Candidates are taken from 8 films that contain chlorine and calculated one by one with SIESTA at the PBE+D3(BJ) level, until one has an electron affinity within 0.1 eV of 2.7 eV. The table lists the band gap of every candidate, taken from earlier calculations.

\begin{tabular}{lrrr}
\hline
candidate & crystal structure & film & band gap (eV) \\
\hline
K3BrCl2(001) & Immm & 20.7 Å & 4.548 \\
Ag2BrCl(11-20) & R-3m & 5.9 Å & 0.899 \\
KCl(110) & – & 8 Å, K at the surface & 4.542 \\
RbLaCl4(11-20) & R-3m & 5.1 Å & 4.276 \\
CsGeBr2Cl(010) & Cm & 4.0 Å & 3.095 \\
Rb2KCl3(110) & – & 8 Å, Rb at the surface & 4.692 \\
KNa2Cl3(110) & – & 8 Å, Na at the surface & 3.507 \\
LiCl(001) & rock salt & 10.1 Å & 6.498 \\
\hline
\end{tabular}

The choice of the next candidate follows a trend seen in earlier results for films that contain chlorine: a larger band gap mostly comes with a smaller electron affinity.

The search starts with KNa2Cl3(110), which gives 2.3 eV.

This is too low, so a crystal with a smaller band gap is next: CsGeBr2Cl(010), with 3.095 eV. It gives 2.6 eV.

This crystal is the one that was looked for.